### Searching crystals of four elements for a given volume per atom

Which of 12 crystals of four elements has a volume per atom of 28.83 Å³, within 0.70 Å³? To answer this, the candidates are calculated one at a time with LDA in CP2K 2026.2.

The following table gives the mean atomic mass of every candidate. This property is known in advance.

```
candidate     structure  mean atomic mass (u)
Cs2Al2Br3Cl3       Fmm2                 66.58
GaB3P2N2          P-6m2                 24.01
Sc2Al2GaSb5        Imm2                 82.24
ScAlInN3             Cc                 38.13
TiVMo2Te8            Pm                109.29
ZrTiN2O            I4mm                 36.62
Al2GaB3N6          P31m                 20.01
ZrTiSn2O6         Fm-3m                 47.25
Ga3Sb2As2N3         R3m                 64.46
GaIn5Sb3As3          Cm                102.82
Al6As3P2N          P3m1                 38.55
Cs2In2Br3Cl3       Fmm2                 84.15
```

For crystals of four elements, a higher mean atomic mass mostly goes with a larger volume per atom. The search uses this as a guide.

1. First, ZrTiN2O is calculated. The result is 15.36 Å³.
2. This lies below the target. A crystal with a higher mean atomic mass is tried next: Cs2In2Br3Cl3, at 84.15 u. The result is 32.72 Å³.
3. On a straight line through the last two points, the target lies at a mean atomic mass of about 73.50 u. Cs2Al2Br3Cl3, with 66.58 u, is nearest among those left. Its result is 28.69 Å³.

This is the crystal that was looked for. The search ends here.